### Finding the biaxial strain in the (0001) plane that gives LiNO3 (R-3c) the wanted mean nearest-neighbour distance

Goal: find the biaxial strain in the (0001) plane at which LiNO3 (R-3c) has a mean nearest-neighbour distance of 1.4346 Å, give or take 0.0005 Å. Method: PET-OMAD-S in UPET 0.3.1. For this check, the available settings are 0, +0.8, +1.6 and +2.4 %, so the answer has to come from one of those.

Run 1 at 0 % comes out at 1.4316 Å. Stretching a crystal usually moves its atoms apart. Given that the value is too low, +0.8 % is the sensible next setting, and it gives 1.4348 Å. That meets the target of 1.4346 Å within the tolerance. The search is finished.